The target is a volume per atom of 47.91 Å³ for CsSnI3 (P4/mbm), with a tolerance of 0.09 Å³. The setting varied is the share of Sn replaced by Pb. Each run uses PET-MAD-S 1.6 in UPET 0.3.1. Calculations are available only at 0, 25, 50, 75 and 100 %.

At 0 %, the first run gives 47.42 Å³.

A value that is too low came from the first run. That run used a setting at the end of the range. The remaining candidates all lie on one side. 25 % comes next. The result is 47.90 Å³. This value is close enough to the target. The search is complete.